The question here is what thickness of a film with (11-20) faces brings the work function of TaNbN2 (P-6m2) to 4.43 eV, within 0.01 eV. Runs with LDA in Quantum ESPRESSO are used to find it. Within this data set, results can only be looked up at 4.4, 5.8, 7.3 and 8.8 Å.

The first setting tried is 8.8 Å, and the result is 4.51 eV. The first run used a setting at one end of the available range, and its value came out too high. Only settings on one side of it remain, so the next run uses 5.8 Å. It gives 4.43 eV. This meets the target of 4.43 eV within the tolerance. The search took two runs in total.